Our question is which of 12 crystals that contain indium has a formation energy equal to -0.320 eV/atom, within a tolerance of 0.030 eV/atom. We answer it by calculating one candidate at a time, with r2SCAN in VASP 6.6.1.

Earlier calculations have already given the mean nearest-neighbour distance of every candidate. These values are collected in the following table.

```
candidate	structure	mean nearest-neighbour distance (Å)
In2SnSe4	I-4m2	2.7044
In2Au	antifluorite	2.8460
AlGa4InN6	P3m1	1.9487
ScInB2S6	R-3	1.9705
Ga2InP3	Cmc2_1	2.3862
In7Sb2As5	R3m	2.6765
Y2GaInN4	Pm	2.0872
KInTeS	Pmm2	2.7305
Sr2NbInO6	P4/mmm	2.1496
Al8In2As5P5	Cm	2.4122
In2CuAgTe2Se2	C2	2.5580
In5As4N	I-4m2	2.5214
```

For crystals that contain indium, earlier results suggest a simple rule: where the mean nearest-neighbour distance is larger, the formation energy is mostly higher as well. We let this rule guide the search.

We begin with In2CuAgTe2Se2. Its formation energy comes out as -0.442 eV/atom. We are below the target, so we look for a larger mean nearest-neighbour distance. The choice falls on In7Sb2As5, with 2.6765 Å, which gives -0.327 eV/atom. This crystal meets the target within the tolerance, which concludes the search.